Task: find the pressure at which the elastic constant C33 of Lu (hcp) reaches 108 GPa within 1 GPa, using PBEsol calculations in VASP 6.6.1. Runs can be made at 0, 0.5, 1 and 1.5 GPa only.

First, at 0 GPa, the result is 102 GPa. With the extreme setting the value is too low, which leaves settings on one side only. 0.5 GPa comes next and gives 105 GPa.

A straight line through the last two runs reaches the target near 1.00 GPa. The nearest available setting, 1 GPa, gives 108 GPa. 1 GPa meets the target with 108 GPa. Total: three runs.